**Target surface energy among films with (11-20) faces that contain fluorine**

Task: find which of 10 films with (11-20) faces that contain fluorine has a surface energy of 0.783 J/m², within 0.030 J/m². The surface energy is calculated for one candidate at a time with r2SCAN in VASP 6.6.1. Each candidate's mean nearest-neighbour distance, as obtained in earlier calculations, is given here.

| candidate | crystal structure | film | mean nearest-neighbour distance (Å) |
|---|---|---|---|
| Ag2F(11-20) | CdI2 type | 7.4 Å | 2.428 |
| LuF3(11-20) | P-3m1 | 5.8 Å | 2.148 |
| NaBiF4(11-20) | R-3m | 6.0 Å | 2.253 |
| PbClF(11-20) | P6_3/mmc | 4.3 Å | 2.448 |
| KAsF6(11-20) | R-3 | 7.4 Å | 1.868 |
| LaSeF(11-20) | P6_3/mmc | 6.3 Å | 2.509 |
| CsSbF6(11-20) | R-3 | 3.8 Å | 2.039 |
| CsAsF6(11-20) | R-3 | 3.7 Å | 1.911 |
| BaAgF6(11-20) | R-3m | 7.5 Å | 2.078 |
| RbAsF6(11-20) | R-3 | 7.6 Å | 1.890 |

In earlier results on films with (11-20) faces that contain fluorine, mean nearest-neighbour distances and surface energies mostly rise together, a larger mean nearest-neighbour distance going with a higher surface energy. The search relies on this.

CsSbF6(11-20) comes first and gives 0.117 J/m². Too low. A candidate with a larger mean nearest-neighbour distance is next, LaSeF(11-20) (2.509 Å), which gives 0.908 J/m². From a straight line through the last two runs, the target lies near a mean nearest-neighbour distance of 2.435 Å. Ag2F(11-20) (2.428 Å) is nearest among the rest and gives 0.789 J/m². This is the crystal being looked for. The search ends after three runs.